The band gap of crystals that contain yttrium: a screening study

Among 12 crystals that contain yttrium, a crystal with a band gap of 1.072 eV, within 0.080 eV, is sought. Each candidate is calculated in turn with PW91 using SIESTA 5.4.2. Earlier calculations give the following values of formation energy for the candidates.

```
candidate     structure  formation energy (eV/atom)
YGaN2              R-3m                      -0.993
YSc2N3           I4/mmm                      -2.123
YGaN2             P-4m2                      -1.029
YTi2CuO6         Pmn2_1                      -2.849
Y2Al3Cd3          P-6m2                       0.026
Y4NbBi2SbO14       C2/m                      -2.615
YBi2               Cmce                      -0.578
LiYTi2O6         Pmn2_1                      -3.186
Y2BeAs2Te         P-6m2                      -0.861
YIn3N4             Cmmm                      -0.442
Y2AlInN4           P3m1                      -1.173
YZn2Cu          Heusler                      -0.282
```

In earlier results for crystals that contain yttrium, the band gap is mostly smaller when the formation energy is higher. This relation is used to select the next candidate.

Candidate 1 is YZn2Cu, and the result is 0.000 eV. Too low. Moving to a lower formation energy, the next candidate is Y2AlInN4 (-1.173 eV/atom), with a result of 1.112 eV. The search ends here, since this crystal meets the target within the tolerance.